For Si3Ge3N8 (Pm), the share of Ge replaced by Zr is sought that brings the lattice parameter a to 7.871 Å, within 0.030 Å, using PBE calculations in VASP. Only the settings 0, 33.3, 66.7 and 100 % can be computed.

At 100 %, the first run yields 8.386 Å. An extreme setting was tried first and returned a value above the target. The search continues on the one side left, with 66.7 %, which gives 8.071 Å. The linear estimate from the last two runs is about 46 %. The closest setting available is 33.3 %, which gives 8.049 Å. Still short of the target after a step in the right direction. Going on to 0 % gives 7.867 Å. The value falls within the tolerance, and no further runs are needed.